## Screening of crystals of three elements for a chosen minimum direct gap

To find which of 14 crystals of three elements has a minimum direct gap of 0.869 eV within 0.040 eV, I calculated the candidates one by one using Elk at the PBE level. The structures used here had previously been relaxed with rev-vdW-DF2. For all candidates the mean atomic mass is known beforehand, as shown here.

```
candidate	structure	mean atomic mass (u)
WMo3Te8	Pmm2	124
Sc4GeTe7	P-3m1	95
WMoSe4	P-6m2	99
Ge4Se3S	Pm	70
Pb4Se3S	Pmm2	137
Al2PN	P-6m2	25
ZrSO	P3m1	46
Sn4Se3S	Pm	93
Sc4PbTe7	P-3m1	107
PtSO	P3m1	81
W3MoSe8	P-6m2	107
WMoS4	P-6m2	68
CdSnO2	P4mm	66
ZnSnO2	P4mm	54
```

Among crystals of three elements, a higher mean atomic mass has mostly gone with a smaller minimum direct gap in earlier results. This guided the choice of candidates. A first calculation for PtSO gave 1.213 eV. As the result was above the target, the next candidate needed a higher mean atomic mass. Sc4PbTe7, with 107 u, gave 0.890 eV. That places the crystal within the tolerance, and the search among the candidates ended there.